Finding a given Young's modulus among crystals that contain tungsten

The aim is to identify, among 13 crystals that contain tungsten, a crystal with a Young's modulus of 449.19 GPa within 10.00 GPa, calculating the Young's modulus of one candidate after another with MACE-MPA-0 in MACE 0.3.16.

For each candidate the volume per atom is already known from earlier calculations, and these values are collected in the following table.

\begin{tabular}{lrr}
\hline
candidate & structure & volume per atom (Å³) \\
\hline
V3WC4 & Pm-3m & 9.40 \\
ErWO4 & Cmmm & 13.35 \\
Co2W2BAs & Pmn2\_1 & 11.69 \\
NbCrW2C4 & Pmm2 & 10.21 \\
CoCuW6 & Pm-3 & 14.87 \\
TaW2N3 & P-62m & 10.12 \\
HfWTe8 & P422 & 30.07 \\
VWSi4 & C2/m & 13.18 \\
TaCrWC & P3m1 & 13.28 \\
WMoN2 & C2/m & 9.94 \\
ZrCu6W & Pmm2 & 13.62 \\
WO3 & P4/nmm & 14.46 \\
TaW5Mo2 & Pm & 16.22 \\
\hline
\end{tabular}

Earlier results for crystals that contain tungsten point to a tendency for the Young's modulus to be lower when the volume per atom is larger, and the search makes use of this.

1. The crystal ErWO4 comes first, and its Young's modulus turns out to be 199.29 GPa.
2. Since the result lies below the target, the next candidate should have a smaller volume per atom. The crystal V3WC4, with 9.40 Å³, gives 444.88 GPa.

This result lies within the tolerance, and the crystal is the one sought.